At which biaxial strain in the (0001) plane does the band gap of WMoTeSe3 (P3m1) come to 0.66 eV, within a tolerance of 0.02 eV? To answer this, a series of LDA calculations was run in SIESTA 5.4.2. The calculations start from crystal structures that had already been relaxed with r2SCAN+D3(BJ). Calculations are available only at -3.6, -2.4, -1.2 and 0 %, so the answer can be given only in terms of these settings.

A first calculation at 0 % gives a value of 0.26 eV. With the first run at one end of the range producing a value that was too low, only settings lying on one side were left to examine. Of these, -1.2 % came next, and the result was 0.51 eV.

The last two runs, joined by a straight line, suggest that the target lies at about -1.9 %. The next run therefore uses -2.4 %, the nearest setting available, and gives 0.59 eV. Drawing a straight line through the two most recent runs places the target at roughly -3.5 %, so the next run is made at the nearest available setting, -3.6 %, and gives 0.65 eV. With this value inside the tolerance, the search is complete, having taken four runs in total.